Among 14 crystals that contain ruthenium, the search looks for one with a maximum zone-centre phonon frequency without LO shift of 296.6 cm⁻¹, within 20.0 cm⁻¹. Each candidate is calculated separately with MACE-MPA-0 in MACE. For each candidate, the volume per atom is already known from earlier calculations:

| candidate | volume per atom (Å³) |
|---|---|
| TiNb2Ru3 (P-3m1) | 15.57 |
| Co2PdRuSi8 (P4/mmm) | 14.16 |
| TiRu2W (Pmma) | 14.78 |
| Al5NiPt2Ru2 (P4mm) | 13.67 |
| Ta5Nb2Ru7 (P4/mmm) | 16.17 |
| HfRu2PbO6 (P4/mmm) | 12.15 |
| Cd6PtRuC2 (P4/mmm) | 18.00 |
| Al6CoRh3Ru2 (Pmmm) | 13.24 |
| RuSnPb2O6 (C2/m) | 13.40 |
| CoCuRu (I4mm) | 12.26 |
| HfNbRu2O8 (C2/m) | 11.83 |
| TiIrRuW (P4mm) | 14.99 |
| Ru4WMo3 (P-6m2) | 14.93 |
| RuMo3N4 (P-6m2) | 9.88 |

Earlier results for crystals that contain ruthenium show that those with a larger volume per atom mostly have a lower maximum zone-centre phonon frequency without LO shift. The search uses this to choose the next candidate.

1. For Al6CoRh3Ru2, the first candidate, the result is 357.4 cm⁻¹.
2. The result lies above the target. Next is Al5NiPt2Ru2, whose volume per atom of 13.67 Å³ is larger, and the calculation gives 351.7 cm⁻¹.
3. Since the value is above the target, a crystal with a larger volume per atom is chosen next. This is Co2PdRuSi8, at 14.16 Å³, and it gives 360.5 cm⁻¹.
4. For Co2PdRuSi8, the result moved the wrong way. The volume per atom is therefore not the only factor, and the search continues. Since the value is above the target, a crystal with a larger volume per atom is chosen next. This is TiRu2W, at 14.78 Å³, and it gives 299.4 cm⁻¹.

The result is close enough to the target, and the search stops at this crystal.